For GeO2 (P3_221), the question is which share of Ge replaced by Ti gives a density of 3.838 g/cm³ within 0.200 g/cm³. It is answered with PBEsol calculations, run in VASP. For this question the available settings are 0, 33.3, 66.7 and 100 %. No other values can be computed.

The first run, at 66.7 %, gives 2.856 g/cm³. This lies below the target. To see which way the value moves, a second run is made at 33.3 %, which gives 3.501 g/cm³.

The last step went the right way but not far enough, so the next run is at 0 %, further on. It gives 4.251 g/cm³. The target of 3.838 g/cm³ falls between the results for 0 % and 33.3 %, which are adjacent settings, and neither result is close enough. Of the two, 33.3 % comes nearest with 3.501 g/cm³. Interpolating linearly, the target would be met at roughly 18 %.

All runs from the preceding steps appear in the table below, kept in the order in which they were made.

```
share replaced (%)  density (g/cm³)
66.7                          2.856
33.3                          3.501
0                             4.251
```